We searched for the share of Au replaced by Cd that brought the distance to the site's neighbours of AgAu (WC type) to 2.889 Å, within 0.001 Å, using PBEsol calculations in VASP 6.6.1. Only the settings 0, 5.56, 8.33 and 12.5 % were accessible to the calculations.

At 0 %, the first calculation gave 2.875 Å. The first result, obtained at the end of the available range, was too low. Only one direction was left to search, and 5.56 % was tried next. It gave 2.884 Å. A straight line through the last two runs reached the target at about 8.6 %. The nearest available setting was 8.33 %, which gave 2.889 Å. The search ended at 8.33 %, where the result of 2.889 Å met the target. It had taken three runs.